## Determination of the pressure at which CaCdHg6S8 (P-42m) attains a specified minimum direct gap

The minimum direct gap of CaCdHg6S8 (P-42m) is to be brought to 0.400 eV, within 0.009 eV, by adjusting the pressure. Each run is a PBE calculation in GPAW 26.7.0. Runs can be performed only at 0, 2, 4 and 8 GPa.

The first calculation, at 0 GPa, yields 0.292 eV. The search began at the end of the range. That first value was too low. So the remaining settings all lie on one side. Next comes 2 GPa, which gives 0.349 eV.

Drawing a straight line through the two latest results gives roughly 3.8 GPa. The run is made at 4 GPa, the nearest available, and returns 0.398 eV. The result meets the target within the tolerance, and the search stops here, after three runs.